For Mo2SeS3 (P3m1), the strain along [1-100] under uniaxial stress giving a band gap of 0.661 eV within 0.007 eV is sought by calculation (PW91, FLEUR). Before these calculations, each structure was relaxed with PBE+D3(BJ). Available settings for the runs: 0, +1.2, +2.4 and +3.6 %. No other values can be run.

The first calculation, at 0 %, yields 0.682 eV. The starting setting was the end of the available range, and its value was too high. The search can move in one direction only. Next: +2.4 %, giving 0.604 eV. Straight-line estimate: +0.6 %. Next run at the nearest available setting, +1.2 %. Result 0.664 eV. The target was 0.661 eV, and this result is within tolerance. Done.

Below is a list of each run from first to last.

```
strain (%)	band gap (eV)
0	0.682
2.4	0.604
1.2	0.664
```